Task: find the biaxial strain in the (001) plane that brings the in-plane stress of TaVO4 (I4_1md) to 3.9 GPa. The result may deviate by 0.8 GPa. We compute with PBEsol in VASP. The search is limited to the settings -2, -1, +1 and +2 %.

At -1 %, the first run yields -4.1 GPa.
The value so far is too low. We know that more stretching needs more tensile stress. The next setting is therefore +1 %. It gives 4.0 GPa.
This matches the target of 3.9 GPa within the tolerance. The search ends after two runs.